This search goes through 12 crystals of space group Cm to find one with a band gap of 0.434 eV within 0.100 eV. The calculations use PBEsol in ABINIT 10.8.3, one crystal at a time.

Previous calculations have established the formation energy of each candidate. These values are collected here.

```
candidate   formation energy (eV/atom)
Al3GaInBP6                       -0.33
AlGaInP3                         -0.39
In4AsP3                          -0.20
AlGaInSb3                        -0.10
Y2GaN3                           -1.19
AlGaInAs3                        -0.31
TaNbCN                           -0.85
Y2HfTiO7                         -3.48
Al4GaP5                          -0.54
CaMg2CdS4                        -1.33
GaInBiP                          -0.05
Al2GaSbP2                        -0.34
```

Since earlier results for crystals of space group Cm show that a higher formation energy mostly goes with a smaller band gap, the formation energy serves as a guide in this search. Starting with Al2GaSbP2, we obtain a band gap of 0.725 eV. This is too high, so a crystal with a higher formation energy is next: AlGaInSb3, whose formation energy is -0.10 eV/atom. It gives 0.250 eV. From a linear estimate through the last two results, the target lies near a formation energy of -0.19 eV/atom. The closest remaining candidate is In4AsP3, at -0.20 eV/atom, which gives 0.267 eV. To bring the value up, we go to a lower formation energy. The candidate Al3GaInBP6, at -0.33 eV/atom, gives 0.416 eV. This is the crystal that was looked for, so the search ends here.